**Screening crystals of space group R-3m that contain sulfur for a given band gap**

The goal is a crystal with a band gap of 1.8 eV. A deviation of up to 0.1 eV is accepted. There are 13 crystals of space group R-3m that contain sulfur to choose from. We calculate them one by one with PBE in FLEUR MaX-R8.1. We already know the mean atomic mass of every candidate. The values are listed here.

```
candidate  mean atomic mass (u)
KLuS2                     69.55
MgCdS2                    50.21
GeSnS2                    63.86
Sn2SeS                    87.11
NaYbS2                    65.04
Sr2SO                     55.82
BePbS2                    70.08
SrMgS2                    44.01
KInS2                     54.51
CaMgS2                    32.13
EuPbS2                   105.82
PbSnS2                    97.51
ZrSn3S8                   58.65
```

Earlier results for crystals of space group R-3m that contain sulfur show that those with a higher mean atomic mass mostly have a smaller band gap. This guides the choice of candidate.

The first candidate is Sn2SeS. Its band gap comes out at 0.0 eV.

The result is too low. We turn to a lower mean atomic mass and choose KInS2 (54.51 u). It yields 1.8 eV.

The crystal matches the target within the tolerance. The search ends.